At which strain along [001] under uniaxial stress does the minimum direct gap of SnO2 (rutile) reach 0.922 eV, within 0.010 eV? To answer this, we ran PBEsol calculations in FLEUR MaX-R8.1. The available runs cover -3, -2, -1 and 0 %, and nothing in between or beyond.

The search begins at 0 %, with a result of 0.883 eV. At the end of the range, the first run gave a value that is too low. That leaves settings on one side only. Next is -2 %, which gives 1.020 eV. From the last two runs, a linear estimate gives roughly -0.6 %. The next run is at -1 %, the nearest available, and gives 0.952 eV. Neither -1 % nor 0 % gives a result within the tolerance, although the target of 0.922 eV lies between them and no setting sits in between. The best available is -1 %, which gives 0.952 eV. Drawing a straight line between the two results, the target would be reached at roughly -0.6 %.